Calculations with PBEsol in VASP 6.6.1 tell us at which pressure the minimum direct gap of ZnO (wurtzite) equals 0.751 eV within 0.005 eV. Only the settings 0, 4, 8 and 12 GPa are available for a run, and the search stays within them.

A first run at 0 GPa returns 0.681 eV. The search starts at the end of the available range, but the value there is too low. As a result, every remaining candidate lies on one side, and 4 GPa comes next. It yields 0.718 eV. A linear estimate from the last two runs puts the target near 7.6 GPa. We run the nearest available setting, 8 GPa, and obtain 0.751 eV. The result falls within the tolerance, which completes the search.